Using LAK in VASP, I searched 8 crystals that contain lanthanum for a band gap of 4.4 eV, within 0.2 eV, one calculation at a time. Before these calculations, I had relaxed the crystal structures with r2SCAN. The table gives the mean atomic mass of each candidate, which I knew beforehand:

```
candidate,structure,mean atomic mass (u)
LaInO3,Pnma,60.3
RbLaTa2O7,P4/mmm,63.5
LaCuO2,R-3m,58.6
LaHfAlPbO6,F-43m,64.8
LaYRh2As2,Pmm2,97.2
LaCu2Ge2,I4/mmm,82.3
NaLaZr2O6,Imm2,44.0
La2MgGeO6,P4/mmm,47.1
```

In earlier results for crystals that contain lanthanum, a higher mean atomic mass is mostly paired with a smaller band gap. I used that pattern to decide which candidate to try. The search opens with LaInO3, whose band gap turns out to be 3.8 eV. The value is too low, so the next candidate has a lower mean atomic mass: LaCuO2, at 58.6 u, giving 2.9 eV. Against the rule of thumb, the result for LaCuO2 drifted away from the target. The mean atomic mass alone does not decide, and I went on. Since the value is too low, I chose NaLaZr2O6, with a mean atomic mass of 44.0 u, which is lower. The result is 4.4 eV. That value is what I was looking for, so the search ends with this crystal.